Which of 9 crystals of four elements has a minimum direct gap of 2.887 eV, to within 0.090 eV? We calculate the minimum direct gap for one candidate at a time, using r2SCAN in VASP. A separate method, PBEsol, was used to relax the crystal structures before these calculations were run. For every candidate we already know the mean atomic mass, as shown in the following table.

```
candidate          mean atomic mass (u)
Hf2SiPbO8 (I-4m2)                  60.0
Sr2ZnMoO6 (Fm-3m)                  43.3
YAgSO (R3m)                        61.2
ZrHfTi2O8 (Cmm2)                   41.1
AuW2SbO8 (P2)                      67.9
Y2ScInN4 (R-3m)                    49.2
Mg3Hg2Se3S2 (R3m)                  77.5
CdHgSn2Te4 (Cm)                   132.6
Si2GeSnO8 (P1)                     31.3
```

For crystals of four elements, earlier results suggest that the minimum direct gap is mostly smaller where the mean atomic mass is higher. This is our guide in choosing the next candidate.

1. The search starts with Sr2ZnMoO6, for which we obtain 2.657 eV.
2. Since the value is too low, we look for a lower mean atomic mass. ZrHfTi2O8 has 41.1 u, and its result is 2.865 eV.

This is close enough, so this crystal is our answer after two runs.